At what biaxial strain in the (0001) plane does the mean nearest-neighbour distance of ScGaO3 (R32) come to 2.035 Å, give or take 0.001 Å? This search answers the question with CHGNet 0.3.0 calculations run in the chgnet package. Runs are available at -1, 0, +1 and +2 % and at no other settings.

At 0 %, the starting point, the calculation yields 2.017 Å. The value obtained so far is too low. Since stretching a crystal usually moves its atoms apart, the next run uses +1 %, which gives 2.026 Å.

Fitting a straight line through the last two runs, we expect the target near +2.0 %. The closest setting available is +2 %, and there the result is 2.035 Å. The result is close enough to the target of 2.035 Å, and no further runs are needed.